# Pd (fcc): finding the pressure that gives the wanted shortest interatomic distance

We want the pressure that brings the shortest interatomic distance of Pd (fcc) to 2.706 Å, give or take 0.005 Å. Calculations with PBE, run in the unnamed plane-wave code, are used to find it. For reference, the available settings are -2, -1, 0, 0.9, 2.1, 9, 15, 22.5 and 30 GPa, and no others.

First run at 22.5 GPa: 2.695 Å. Current result too low. Physically, pressure usually brings the atoms closer together. That points towards 9 GPa, which returns 2.744 Å. The target lies between the results at 9 GPa and 22.5 GPa, so the next run is at 15 GPa, between the two. It gives 2.721 Å. Search ends without a match. The target of 2.706 Å falls between the results for 15 GPa and 22.5 GPa, adjacent settings, and both miss by more than the tolerance. Best available: 22.5 GPa, giving 2.695 Å. Linear interpolation puts the target at roughly 19.33 GPa.